# On the choice of pressure for a given density of NiCuRu (Imm2)

The aim is to find the pressure at which the density of NiCuRu (Imm2) reaches 10.663 g/cm³, within 0.020 g/cm³. This is determined by a series of PBEsol calculations in GPAW 26.7.0. Calculations are available only at the following settings: 0, 2.5, 5, 7.5 and 10 GPa.

A first calculation is made at 0 GPa and returns 10.452 g/cm³.

The result up to this point is too low. Given that pressure raises the density, the setting 5 GPa is examined next. It gives 10.665 g/cm³.

This is within the tolerance around the target, and no further runs are needed. The search required two runs in total.

An interpolation between runs places the exact value of 10.663 g/cm³ at approximately 4.95 GPa.